# Picking one of the crystals with the rutile structure by its volume per atom

The goal is a volume per atom of 12.8 Å³, within 0.3 Å³. The candidates are 10 crystals with the rutile structure. We calculate them one after the other with PW91, using VASP.

Each candidate has a known mean atomic mass. You find it in the following table.

| candidate | mean atomic mass (u) |
|---|---|
| NaO2 | 18.3 |
| OsO2 | 74.1 |
| MgH2 | 8.8 |
| SnO2 | 50.2 |
| GeO2 | 34.9 |
| OsS2 | 84.8 |
| PbO2 | 79.7 |
| RuO2 | 44.4 |
| OsSe2 | 116.1 |
| HfO2 | 70.2 |

Which candidate comes next? For crystals with the rutile structure, earlier results help. A higher mean atomic mass there mostly means a larger volume per atom.

We start with MgH2. Its volume per atom comes out as 10.1 Å³. This falls short. We try RuO2, with a higher mean atomic mass of 44.4 u. It gives 10.7 Å³. This is too low. So we pick a crystal with a higher mean atomic mass: HfO2, with 70.2 u. It gives 12.7 Å³. This value is close enough to 12.8 Å³. We have found our crystal.